**The elastic constant C33 of crystals that contain calcium and the search for a target value**

Which of 13 crystals that contain calcium has an elastic constant C33 of 60.1 GPa, within 10.0 GPa? To answer this, we run PBE calculations in VASP, one candidate at a time.

Each candidate's formation energy is known from earlier calculations. The values are as follows.

| candidate | structure | formation energy (eV/atom) |
|---|---|---|
| Ca2GaCuSe4 | I-42m | -1.04 |
| CaSnO3 | R-3 | -2.27 |
| CaCuO2 | P4/mmm | -1.79 |
| SrCaGe2O6 | P4/mmm | -2.17 |
| CaPd5 | P6/mmm | -0.36 |
| Ca2ZnCdS4 | P4/mmm | -1.25 |
| BaCaSn2O6 | P4/mmm | -2.15 |
| Cs5Ca2As3 | I4/mmm | -0.53 |
| NaCaLaI6 | P312 | -1.60 |
| CaLiMg2 | P4/mmm | -0.06 |
| Ca2TaAlO6 | P4/mmm | -3.00 |
| CaTiTeO2 | P4/mmm | -1.93 |
| SrCaSn2O6 | P4/mmm | -2.12 |

Earlier results show a trend for crystals that contain calcium. When their formation energy is higher, their elastic constant C33 is mostly lower, so I let this guide the choice. The first candidate is CaLiMg2, and its elastic constant C33 is 40.2 GPa. This is below the target, so we pick a crystal with a lower formation energy next: Cs5Ca2As3, with a formation energy of -0.53 eV/atom. It gives 30.9 GPa. The result for Cs5Ca2As3 moves away from the target, against the rule of thumb, so the formation energy is not all that counts. We continue the search. With the result below the target, we turn to a lower formation energy. The candidate Ca2GaCuSe4 has a formation energy of -1.04 eV/atom and gives 64.2 GPa. The search stops here, after three runs, because this crystal meets the target closely enough.